Which pressure brings the change in volume per atom of ZrCo2Si2 (I4/mmm) to -2.35 %, within 0.30 %? PET-OMAD-S calculations in UPET 0.3.1 are made at several settings to find out. The available settings are limited to 5, 10, 15 and 20 GPa.

The first run, at 10 GPa, gives -4.79 %. The value is below the target. To find the direction, a second run is made at 20 GPa, giving -8.55 %. A linear estimate from the last two results puts the target near 3.5 GPa. The closest setting is 5 GPa, which gives -2.56 %. This meets the target of -2.35 % within the tolerance, and the search stops after three runs.